### Tuning the minimum direct gap of RbAu (CsCl type) through the thickness of a film with (110) faces

To find the thickness of a film with (110) faces at which RbAu (CsCl type) attains a minimum direct gap of 0.98 eV, within 0.02 eV, we performed a series of TPSS calculations with VASP. All calculations were performed on structures that had previously been relaxed with PBE. Since runs are possible only at 8.9, 11.9, 14.8 and 17.8 Å, the answer is restricted to these values.

At 17.8 Å, the initial run gives 0.76 eV. With the first run at the edge of the range giving too low a value, the search could continue in one direction only, and the run at 14.8 Å then gave 0.86 eV. The direction of the last step was correct, but its size was insufficient. A run further along, at 11.9 Å, gives 0.98 eV. The result is thus within the tolerance, and the search concluded after three runs in total.